Crystals that contain platinum: screening for a given transverse speed of sound

Goal: find which of 11 crystals that contain platinum comes to a transverse speed of sound of 1.92 km/s, within 0.03 km/s. I ran PET-OMat-S in UPET, one candidate after another. For each candidate, the mean nearest-neighbour distance from earlier calculations is as follows.

| candidate | structure | mean nearest-neighbour distance (Å) |
|---|---|---|
| Ni2PdPt | R3m | 2.5305 |
| Fe3CoAg4Pt4 | Pmm2 | 2.7095 |
| BaPt2B2 | I4/mmm | 2.4356 |
| NiPd2Pt2 | Cm | 2.7125 |
| SrPdPt | P-4m2 | 2.9384 |
| MnFePt6 | Fm-3m | 2.7697 |
| CoPtSi2 | Pmc2_1 | 2.3173 |
| V8Pt | I4/mmm | 2.5614 |
| Pd2Pt3RuSi3 | Amm2 | 2.4395 |
| Mn5Ni2Pt3 | P4/mmm | 2.6194 |
| MnNi2Pt3 | P2/m | 2.6355 |

Among crystals that contain platinum, a larger mean nearest-neighbour distance has mostly gone with a lower transverse speed of sound in earlier results, so I let that guide which candidate to try.

The first candidate is V8Pt, and its transverse speed of sound comes out as 2.62 km/s.

That is too high, so next is a crystal with a larger mean nearest-neighbour distance: SrPdPt, with 2.9384 Å. It gives 1.92 km/s.

This is the crystal I was looking for, so the search ends here.